Among 13 crystals of space group P6_3/mmc that contain oxygen, one is sought whose band gap is 4.258 eV, within 0.200 eV. Each candidate is calculated in turn, using LAK in VASP. All structures had first been relaxed with PBEsol. The candidates and their known values of mean atomic mass are shown below.

| candidate | mean atomic mass (u) |
|---|---|
| ScGaO3 | 33 |
| CuScO2 | 35 |
| KCuO | 40 |
| MgO | 20 |
| GaBiO3 | 65 |
| KAuO | 84 |
| SrMnO3 | 38 |
| NaNbO2 | 37 |
| YCuO2 | 46 |
| CsInO2 | 70 |
| SiO2 | 20 |
| GaCuO2 | 41 |
| GaInO3 | 47 |

Among crystals of space group P6_3/mmc that contain oxygen, the mean atomic mass and the band gap mostly move in opposite directions. So a higher mean atomic mass points to a smaller band gap. This guides the next choice.

The first candidate is SrMnO3. Its band gap comes out as 1.604 eV.

This falls short of the target. The next crystal, MgO, has a lower mean atomic mass of 20 u. Its result is 4.257 eV.

This is the crystal that was looked for. The search ends here.